**Search over biaxial strain in the (001) plane for a target in-plane stress of Sc5InN6 (C2/m)**

This search looks for the biaxial strain in the (001) plane that gives Sc5InN6 (C2/m) an in-plane stress of 3.821 GPa, within 0.700 GPa. All runs use MACE-MPA-0+D3(BJ) in MACE 0.3.16. The choice is limited to -1.6, -0.8, +0.8 and +1.6 %. Runs at other settings are not possible.

At −0.8 %, the first calculation gives −3.785 GPa. More stretching needs more tensile stress. The value so far is too low. So +1.6 % is tried next. It gives 6.340 GPa. The last two points on a straight line give about +1.00 % for the target. The run goes to +0.8 %, the nearest option, and gives 3.348 GPa. The value is within the tolerance. The target was 3.821 GPa. Runs made: three runs.